BaSnO3 (cubic perovskite): setting band gap by pressure

Target for BaSnO3 (cubic perovskite): band gap of 1.563 eV, tolerance 0.070 eV. The setting varied is pressure. Calculations use PW91 in Elk. The crystal structures used here had been relaxed with PBEsol. The grid of settings is fixed at 0, 5, 10 and 20 GPa, so every run has to use one of these.

At 0 GPa the result is 0.849 eV.

Too low on the first run, which already used an extreme setting. The search can only continue on the opposite side. 5 GPa gives 1.231 eV.

The last two runs put the target at about 9.3 GPa on a straight line. The closest setting, 10 GPa, gives 1.582 eV.

This result is close enough to 1.563 eV, and the search ends.